At which strain along [100] under uniaxial stress does the volume per atom of Ni2AgAu (Pmm2) come to 14.523 Å³, within 0.007 Å³? Calculations with MACE-MPA-0 in MACE answer this. Runs are possible at -3, -2, -1 and 0 % only.

The search begins at 0 %, which yields 14.663 Å³. The value so far is too high. Since stretching a crystal usually gives it more volume, the search moves to -2 %, which gives 14.576 Å³.

A straight line through the two latest results meets the target near -3.2 %. The closest available setting is -3 %, which gives 14.526 Å³. With this result inside the tolerance, the search concludes after three runs.